**Finding the shear strain between [11-20] and [1-100] that gives RbYO2 (R-3m) its target minimum direct gap**

This memo tracks a search: for RbYO2 (R-3m), what shear strain between [11-20] and [1-100] brings the minimum direct gap to 3.65 eV within 0.01 eV? Each run uses PBEsol in VASP 6.6.1. The settings available for runs are 0, +1.12, +2.25 and +3.38 %, and only those.

First up is 0 %, giving 3.73 eV.
Too high at the very first setting, which was already at the edge of the range. So the search can only continue on one side, and +2.25 % is the next stop. It returns 3.68 eV.
The straight line through the two most recent runs hits the target around +3.6 %. At +3.38 %, the nearest available setting, we get 3.65 eV.
That result is within the tolerance, which wraps up the search after three runs.